Using GPAW with PBEsol, runs for ZrN (rock salt) at different values of strain along [110] under uniaxial stress are made until the Drude plasma energy comes within 0.006 eV of 8.921 eV. Of all possible settings, only 0, +0.5, +1 and +1.5 % can be used in a run.

Starting point 0 % yields 8.960 eV. With the starting run at the edge of the range and its value too high, all remaining candidates lie on one side. Result for +1 %: 8.891 eV.

From the last two runs, a linear estimate gives roughly +0.57 %. The closest setting that can be run is +0.5 %, and it yields 8.921 eV. That is within tolerance, so the search stops here.